We want the biaxial strain in the (10-10) plane at which SrAuAs (P6_3/mmc) has a density of 7.82 g/cm³. A tolerance of 0.03 g/cm³ is allowed. The runs use vdW-DF-C09 in SIESTA 5.4.2. Only -3, -1.5, 0, +1.5 and +3 % can be used as settings.

We start at 0 %. The result is 8.16 g/cm³. The current result is too high. We know that stretching a crystal usually lowers its density. So we move to +3 %. The result there is 7.82 g/cm³. This meets the target of 7.82 g/cm³. The search took two runs.